# Finding the pressure that gives TiO2 (anatase) a chosen volume per atom

For TiO2 (anatase), I searched for the pressure that gives a volume per atom of 11.54 Å³ within 0.05 Å³, using calculations with PBE in the unnamed plane-wave code. The settings available to me were -2, -1, 0, 1.8, 4.2, 9, 18 and 30 GPa, and no others.

My first run, at 18 GPa, gave 10.62 Å³. Because pressure lowers the volume per atom, and my value was too low, I tried 9 GPa next and obtained 11.11 Å³. I drew a straight line through my last two results, which crosses the target near 1.1 GPa. The nearest setting available was 1.8 GPa, giving 11.55 Å³. The result is within the tolerance, which ended the search after three runs.